# Finding the biaxial strain in the (001) plane at which Rb2PbO3 (Cmc2_1) reaches a target minimum direct gap

At what biaxial strain in the (001) plane does Rb2PbO3 (Cmc2_1) reach a minimum direct gap of 2.758 eV, within 0.003 eV? Calculations with HSE06@PBE in GPAW can answer that, as follows. Before these calculations, the structures had been relaxed with a different method, PBE. Only the following settings can be run: -3, -2, -1 and 0 %.

At 0 % the result is 2.671 eV. At an end of the range, the first value was too low. There is nothing further out to try, so the search steps inward to -1 %, where the value is 2.751 eV. Still short of the target, though moving the right way, so I continued to -2 %, which gives 2.758 eV. That falls within the tolerance around the target, which ends the search.